Here the goal is a density of 4.65 g/cm³, to within 0.40 g/cm³, and the candidates are 16 crystals that contain copper. Using RPBE in SIESTA 5.4.2, we calculate them one at a time.

The table below gives the mean atomic mass, which is known for all candidates:

```
candidate,structure,mean atomic mass (u)
CuAg3Au8,C222,163.6
Zn2Cu,cubic Laves,64.8
VAlCu4O8,P2/m,32.9
Sr4CoCuN4,C2/m,52.9
Al3Cu,C2/m,36.1
MnCu2SnS4,I-4,53.6
Rb4CuAsBr3,P-6m2,80.0
Hf2Cu,I4/mmm,140.2
InNiCu,P3m1,79.0
Nb7Cu6,R-3m,79.4
NbCu,CsCl type,78.2
TaCu,CsCl type,122.2
Li5CuSO2,P4/mmm,18.0
AlCuAg2,P3m1,76.6
AlCuIrRu,P4mm,96.0
InCuAg,P3m1,95.4
```

Previous results give us a rule of thumb for crystals that contain copper. When their mean atomic mass is higher, their density is mostly higher too, and this guides the choice.

1. The search begins with CuAg3Au8, giving 13.95 g/cm³.
2. That is too high, so the next pick has a lower mean atomic mass: Zn2Cu, at 64.8 u. It gives 7.42 g/cm³.
3. A linear estimate from the last two results points to a mean atomic mass near 22.9 u. Of those still untested, Li5CuSO2 is closest at 18.0 u, and it comes out at 2.22 g/cm³.
4. A straight line through the last two results puts the target at a mean atomic mass of about 39.9 u. Of the crystals left, Al3Cu comes closest, at 36.1 u, and it gives 3.92 g/cm³.
5. Drawing a straight line through the last two points suggests a mean atomic mass of roughly 43.9 u. The nearest remaining candidate is Sr4CoCuN4 (52.9 u), which gives 4.58 g/cm³.

This crystal fits the target of 4.65 g/cm³, and the search ends here.